To identify which of 13 films that contain manganese has a maximum atomic spin moment of 2.6 μB within 0.1 μB, we calculate the candidates one at a time with PBEsol in FLEUR MaX-R8.1.

The table below lists the density of states near the Fermi level of each candidate from earlier calculations.

| candidate | crystal structure | film | DOS within 0.2 eV of the Fermi level (states/eV per atom) |
|---|---|---|---|
| HfMnAu(001) | – | 12 Å, Mn at the surface | 0.7 |
| MnGaNi2(100) | I4/mmm | 7.5 Å | 0.8 |
| Mn2PdPt(110) | Pmmm | 8.9 Å | 0.5 |
| MnO(001) | rock salt | 10.8 Å | 0.4 |
| Mn3Sn(0001) | P6_3/mmc | 8.5 Å | 1.1 |
| MnFePt2(110) | – | 8 Å, Mn at the surface | 0.9 |
| MnAl2Co(110) | – | 8 Å, Al at the surface | 0.8 |
| MnRh2Sn(110) | Heusler | 8.8 Å | 0.6 |
| MnBi(11-20) | NiAs type | 6.3 Å | 0.5 |
| Mn3P2Te(100) | – | 8 Å, Te at the surface | 0.8 |
| MnCo2Ge(110) | Heusler | 8.0 Å | 0.7 |
| Nb5Mn3Fe2(010) | – | 11 Å, Fe at the surface | 1.0 |
| MnFe2Pt3(110) | – | 11 Å, Mn at the surface | 0.8 |

The choice follows a trend from earlier results for films that contain manganese: those with a higher density of states near the Fermi level mostly show a smaller maximum atomic spin moment. Starting with HfMnAu(001), we find a maximum atomic spin moment of 4.1 μB. This is too high, so we turn to a crystal with a higher density of states near the Fermi level: Mn3Sn(0001), with 1.1 states/eV per atom, gives 2.6 μB. This crystal therefore matches the target of 2.6 μB, and the search stops after two runs.